We want a crystal with a maximum gap near the Fermi level of 0.399 eV, to within 0.020 eV, from a list of 8 point defects in crystals that contain cobalt. The calculations, with PBEsol in Quantum ESPRESSO, go one candidate at a time.

Here is the change in volume per atom for each candidate, as found in earlier calculations.

```
candidate  crystal structure                                         defect  change in volume (%)
CoSbS                  P2_13                                       12.5% Ni                 0.787
AlCoO3                   R-3                     In-doped, cell of 40 atoms                 2.737
NbCoPb                  Imm2  25% Fe, +3% biaxial strain in the (110) plane                 0.255
TiCoSb          half-Heusler                     Pb-doped, cell of 24 atoms                 0.938
Y2CoAgSb2                R3m                                         25% Pt                -0.330
NaCoCl3                 Cmcm                     Pb-doped, cell of 30 atoms                 1.323
CoAsS                  P2_13                     Se-doped, cell of 24 atoms                 0.453
NaCoF4                  Cmmm                                        12.5% O                -1.346
```

Earlier results for point defects in crystals that contain cobalt show that those with a larger change in volume per atom mostly have a larger maximum gap near the Fermi level as well. This trend guides the choice among the candidates.

1. For Pb-doped NaCoCl3, tried first, the maximum gap near the Fermi level is 0.486 eV.
2. Too high, so we move to a smaller change in volume per atom. The choice is Pb-doped TiCoSb, whose change in volume per atom is 0.938 %, and its result is 0.960 eV.
3. With Pb-doped TiCoSb, the value went the wrong way despite the rule of thumb. Clearly the change in volume per atom is not the only factor, and the search continues. To bring the value down toward the target, we take NaCoF4 with 12.5% O, with a smaller change in volume per atom of -1.346 %. Its result is 0.408 eV.

This is close enough to the target of 0.399 eV, so this crystal is the one the search was looking for, found after three runs.